This search looks for a volume per atom of 16.6 Å³, within 0.5 Å³, among 12 crystals of two elements. Each candidate is calculated in turn with optB88-vdW in SIESTA 5.4.2. The following table gives the known mean atomic mass for all candidates.

```
candidate          mean atomic mass (u)
Al2O3 (R-3c)                      20.39
V2C (CdI2 type)                   37.96
CaBi2 (Cmcm)                     152.68
TiSi (Cmmm)                       37.98
AgPd (WC type)                   107.15
NbN (rock salt)                   53.46
InP (rock salt)                   72.90
SnS2 (Fd-3m)                      60.94
BAs (zinc blende)                 42.87
IrO2 (I4_1/amd)                   74.74
Rh2O3 (R-3c)                      50.76
Pt7Si4 (Imm2)                    134.35
```

Earlier results for crystals of two elements show that a higher mean atomic mass mostly goes with a larger volume per atom. This trend guides the choice of candidates.

We start with TiSi, which gives 14.9 Å³. Since the value is below the target, we try Rh2O3, with a higher mean atomic mass of 50.76 u. This gives 10.9 Å³. Rh2O3 departs from the expected trend. Its result lies further from the target. Other factors besides the mean atomic mass must matter. Since the value is below the target, we try IrO2, with a higher mean atomic mass of 74.74 u. This gives 12.3 Å³. The last two results define a straight line. It meets the target at a mean atomic mass of roughly 148.39 u. We take CaBi2 (152.68 u), the nearest candidate left, and obtain 31.7 Å³. Fitting a straight line to the last two results gives a mean atomic mass of about 92.02 u. Of the candidates left, AgPd lies closest with 107.15 u. The calculation returns 16.5 Å³. This crystal is therefore the one sought, and the search ends.